The aim is to locate the pressure for which KTaO3 (cubic perovskite) has a density of 7.446 g/cm³, accurate to 0.030 g/cm³, and UPET 0.3.1 calculations at the PET-OMat-S level serve this purpose. Only the settings 0, 5, 10, 15 and 20 GPa are accessible to the calculations, which restricts the comparison to these points.

At 0 GPa, the initial calculation yields 6.817 g/cm³.

The result so far was too low, and since pressure raises the density, the next run used 10 GPa, which gave 7.154 g/cm³.

A straight line through the last two runs reaches the target at about 18.7 GPa, and the nearest available setting, 20 GPa, gives 7.445 g/cm³.

Since this meets the target of 7.446 g/cm³ within the tolerance, the search ended here, having required three runs in all.